I used PBEsol in the unnamed plane-wave code to find which of 8 films that contain calcium reaches an ionisation energy of 4.286 eV. The tolerance was 0.100 eV, and each run covered one candidate.

Each candidate's band gap is known from earlier calculations, as follows:

| candidate | crystal structure | film | band gap (eV) |
|---|---|---|---|
| CaLi2SiO4(100) | I-42m | 10.0 Å | 3.94 |
| Ca2PN3(001) | Cmce | 5.6 Å | 2.34 |
| SrCa2F6(10-10) | P-3m1 | 10.2 Å | 5.91 |
| CaSO4(001) | Cmcm | 10.5 Å | 5.57 |
| CaMoO4(101) | I4_1/a | 14.2 Å | 3.53 |
| CaCu2O3(100) | Pmmn | 8.1 Å | 0.42 |
| CaF2(311) | fluorite | 11.4 Å | 5.86 |
| Ca2Ge3O8(110) | C2/m | 5.1 Å | 3.09 |

Earlier results for films that contain calcium show that those with a larger band gap mostly have a higher ionisation energy. I used that to choose among the candidates.

Ca2Ge3O8(110) came first. Its ionisation energy is 7.059 eV. Too high, so I picked CaCu2O3(100), whose band gap is smaller at 0.42 eV. Its result is 4.298 eV. This is the one. The search among the crystals stops here.